The question here is at which biaxial strain in the (0001) plane the strain normal to the plane of ZrTi2WC4 (R-3m) reaches −0.8 %, within 0.2 %, and we answer it with r2SCAN calculations in VASP 6.6.1. What we have to work with is a fixed set of settings, namely -3, -1.5, +1.5 and +3 %.

First we try +3 %. That gives −1.8 %.

The value so far is too low, and since a crystal that is stretched in a plane usually gets thinner across it, the next setting to try is +1.5 %, which gives −0.9 %. That result is within the tolerance, and the search ends.